## A target maximum zone-centre phonon frequency without LO shift among crystals of space group R-3m that contain germanium

Among 10 crystals of space group R-3m that contain germanium, we look for one with a maximum zone-centre phonon frequency without LO shift of 215.4 cm⁻¹, to within 20.0 cm⁻¹. Calculations use SevenNet-0 in SevenNet, one candidate per run. Earlier calculations give the following values of bulk modulus for the candidates:

```json
[
  {"candidate": "MgGeN2", "bulk modulus (GPa)": 187},
  {"candidate": "Cs4TiGeCl12", "bulk modulus (GPa)": 9},
  {"candidate": "Zr3Ge3N8", "bulk modulus (GPa)": 218},
  {"candidate": "Nb2GeC", "bulk modulus (GPa)": 186},
  {"candidate": "MgGeO2", "bulk modulus (GPa)": 136},
  {"candidate": "InFe2Co4Ge", "bulk modulus (GPa)": 208},
  {"candidate": "Zr3GeO8", "bulk modulus (GPa)": 210},
  {"candidate": "Ge3Sn3N8", "bulk modulus (GPa)": 172},
  {"candidate": "ZnGeTe2", "bulk modulus (GPa)": 48},
  {"candidate": "In2Pd3Ge", "bulk modulus (GPa)": 122}
]
```

For crystals of space group R-3m that contain germanium, earlier results show that the maximum zone-centre phonon frequency without LO shift is mostly higher where the bulk modulus is higher. We let this guide the search.

The first candidate is MgGeN2, with a maximum zone-centre phonon frequency without LO shift of 656.6 cm⁻¹. The last value is too high. A lower bulk modulus points to ZnGeTe2, at 48 GPa, which gives 140.8 cm⁻¹. The result is below the target, which points to a crystal with a higher bulk modulus. For In2Pd3Ge, with a bulk modulus of 122 GPa, the value obtained is 223.6 cm⁻¹. The result is close enough to 215.4 cm⁻¹, so we have found the crystal we were after.